## On the biaxial strain in the (100) plane required for a given band gap of CdCu2SiTe4 (I-42m)

At what biaxial strain in the (100) plane does the band gap of CdCu2SiTe4 (I-42m) reach 0.30 eV, to within 0.02 eV? This question is addressed here by calculations with PBEsol in GPAW 26.7.0. The set of settings at which calculations were possible is limited to -4.5, -3, -1.5 and 0 %.

A first run is made at 0 %, giving 0.39 eV. A value that is too high at an extreme setting leaves only one direction open. Accordingly, -1.5 % was examined next, and it gave 0.38 eV.

The value approached the target without reaching it, so the setting is taken further, to -3 %, where the result is 0.33 eV. The last two results, joined by a straight line, indicate a setting of about -3.9 %. The next run uses the closest available value, -4.5 %, and gives 0.25 eV. The search ends without a suitable setting. Although 0.30 eV lies between the results for -4.5 % and -3 %, which are adjacent among the available settings, both fall outside the tolerance. Of these, -3 % comes closest, giving 0.33 eV, and a straight line between the two results would reach the target near -3.6 %.